The biaxial strain in the (11-20) plane at which Mg4Ta2O9 (P-3c1) reaches a target in-plane stress

Using MACE-MPA-0 in MACE, we determine the biaxial strain in the (11-20) plane at which Mg4Ta2O9 (P-3c1) attains an in-plane stress of 6.5 GPa, to within 0.7 GPa. We compute this quantity only at -2.4, -1.2, +1.2 and +2.4 %.

At -2.4 %, the calculation yields -7.4 GPa. So far the value is too low. The known trend that more stretching needs more tensile stress points toward +1.2 %, and the run there produces 3.3 GPa. Drawing a straight line through the two latest results places the target at about +2.3 %. At the nearest setting, +2.4 %, we find 6.3 GPa. This result lies within the tolerance, and the search ends.